# Finding among crystals that contain arsenic a crystal with a given band gap

The aim is to find, among 11 crystals that contain arsenic, a crystal with a band gap of 1.88 eV, accepted within 0.06 eV. Each candidate is calculated separately with TASK, using GPAW 26.7.0. Before these calculations, the structures had been relaxed with a different method, PBEsol. The search is guided by the mean atomic mass, which is known for each candidate and listed here.

```
candidate      structure  mean atomic mass (u)
Mg3Cd3As4          P-42m                 70.98
ZrCoAs      half-Heusler                 75.03
GaInAsP             Pmm2                 72.61
PtAs2               Pa-3                114.97
CaMg2As2           P-3m1                 47.71
Ga3As2P               Cc                 65.00
Ba4As2O           I4/mmm                102.17
Mg2HfSiAs4           I-4                 69.36
GaBAs2               R3m                 57.59
Ca6AsP2I3           C2/m                 63.17
AlGa5As6            P3m1                 68.76
```

Previous results for crystals that contain arsenic point to a common trend, in which candidates with a higher mean atomic mass mostly have a smaller band gap. This trend is used to pick the next candidate.

The first crystal to be calculated is ZrCoAs, and the result is 1.53 eV. To bring the value up, the next candidate should have a lower mean atomic mass. The choice is Ga3As2P, at 65.00 u, which gives 2.13 eV. By a straight line through the two latest results, the target lies near a mean atomic mass of 69.18 u. So next is Mg2HfSiAs4, at 69.36 u: 1.84 eV. This value matches 1.88 eV within the tolerance, so this crystal is the one that was looked for.